Objective: one of 12 point defects in crystals that contain selenium with a change in volume per atom of 3.34 %, to within 0.20 %. Method: PBE+D3 in SIESTA, one candidate per run. From earlier calculations, the candidates have the following distances to the site's neighbours:

| candidate | crystal structure | defect | mean distance to neighbours (Å) |
|---|---|---|---|
| GaIn3Se4 | P3m1 | 25% Sb, −2% biaxial strain in the (0001) plane | 2.929 |
| Sb6Te8Se | Cm | 4.17% As | 3.020 |
| GaInSe2 | P-6m2 | Cd-doped, cell of 32 atoms | 2.627 |
| Ga2SeS | R3m | Te-doped, cell of 28 atoms | 2.673 |
| Cd5Te3Se2 | I-4m2 | 20% Sb | 3.098 |
| Cd3Te2Se | I-4m2 | 20% Cl | 2.771 |
| ZnCd2SeS2 | Imm2 | 25% In | 2.640 |
| Zn2SeS | R3m | 25% P | 2.333 |
| Cd4Se3S | Cm | 16.7% As | 2.603 |
| Cd4SeS3 | P-43m | Cl-doped, cell of 32 atoms | 2.793 |
| Mg2Hg2SeS3 | P3m1 | 12.5% Al | 2.322 |
| SnSeS | P-3m1 | I-doped, cell of 24 atoms | 3.072 |

For point defects in crystals that contain selenium, a larger change in volume per atom is mostly found together with a larger distance to the site's neighbours, according to earlier results. Candidates are chosen accordingly.

The first candidate, Cl-doped Cd4SeS3, gives a change in volume per atom of 2.11 %. The value falls short of the target. GaIn3Se4 with 25% Sb, whose distance to the site's neighbours is larger at 2.929 Å, is calculated next. It gives 3.47 %. This crystal is therefore identified as the one sought, and no further candidates are examined.